Question: which of 13 crystals that contain gallium has a formation energy of -0.978 eV/atom, within 0.050 eV/atom? The formation energy is calculated with PET-MAD-S 1.6 in UPET, one candidate at a time.

Earlier calculations give the volume per atom of each candidate:

```
candidate      structure  volume per atom (Å³)
AlGa5In2N8          P3m1                 12.26
Al2GaInN4             Cm                 11.83
Ga2Tl2SeS3            Pm                 24.25
Al2Ga3InAs2N4         P1                 14.77
Sc4GaN5              R3m                 13.82
AlGa3SbP3           Amm2                 22.40
GaIn2Sb3N6            Cm                 17.97
Y6GaInN8            C2/m                 13.72
AlGa2N3               R3                 11.05
AlGa2SbN4             Pm                 12.49
Ga3P2N              P3m1                 17.15
Al2GaInP4           Amm2                 21.69
GaAlAs2               Cc                 22.90
```

For crystals that contain gallium, earlier results suggest that the formation energy is mostly higher where the volume per atom is larger, so the choice follows the volume per atom.

The search starts with Ga2Tl2SeS3, which gives -0.450 eV/atom. To come down, the next choice is GaIn2Sb3N6, whose volume per atom of 17.97 Å³ is smaller. It gives 0.222 eV/atom. Moving away from the target, GaIn2Sb3N6 shows that volume per atom is not the only factor. The search goes on. To come down, the next choice is AlGa2N3, whose volume per atom of 11.05 Å³ is smaller. It gives -1.000 eV/atom. This is the crystal that was wanted, and the search ends.